Using GPAW 26.7.0 with PBE, runs at several values of the biaxial strain in the (10-10) plane are made until the volume per atom of SiO2 (P6_3/mmc) is within 0.030 Å³ of 17.431 Å³. Runs are available only at the following settings: -1.6, -0.8, 0, +0.8 and +1.6 %.

At 0 %, the starting point, the result is 17.595 Å³. So far the result is too high. It is known that stretching a crystal usually gives it more volume, which points the search toward −1.6 %. That run gives 17.308 Å³. The last two runs, joined by a straight line, give an estimate of about −0.91 %. The next run therefore goes to −0.8 %, the nearest available setting, giving 17.451 Å³. That is within the tolerance, so the search ends here.